Finding the strain along [111] under uniaxial stress that gives InN (zinc blende) the wanted maximum zone-centre phonon frequency without LO shift

This entry searches for the strain along [111] under uniaxial stress at which the maximum zone-centre phonon frequency without LO shift of InN (zinc blende) is 428.8 cm⁻¹, allowing 0.8 cm⁻¹. PBE calculations in VASP 6.6.1 supply the values. For reference, the settings that can be run are -2, -1, 0, +1 and +2 %. Values in between cannot be computed directly.

Starting at -2 %, the calculation gives 442.6 cm⁻¹. The value from the first run, taken at an end of the range, was too high. The settings left to try all lie on the same side of it. Of these, -1 % is next, with a result of 437.6 cm⁻¹. The straight line through the two latest points crosses the target at roughly +0.8 %. At +1 %, the nearest setting, the value is 429.1 cm⁻¹. With this result inside the tolerance, the search is complete after three runs.